Search over share of Cl replaced by Br for a target density of CsCdCl3 (cubic perovskite)

The question is which share of Cl replaced by Br brings the density of CsCdCl3 (cubic perovskite) to 3.928 g/cm³ within 0.030 g/cm³. It is answered by runs with LAK in VASP. Results can be obtained at 0, 33.3, 66.7, 83.3 and 100 % only.

The first run is at 83.3 % and gives 4.499 g/cm³. The value is above the target. With one point the direction is unknown. A second run at 33.3 % gives 4.176 g/cm³. The result is still short of the target, though it moved the right way. The next run, at 0 %, gives 3.932 g/cm³. This is within the tolerance. The search ends.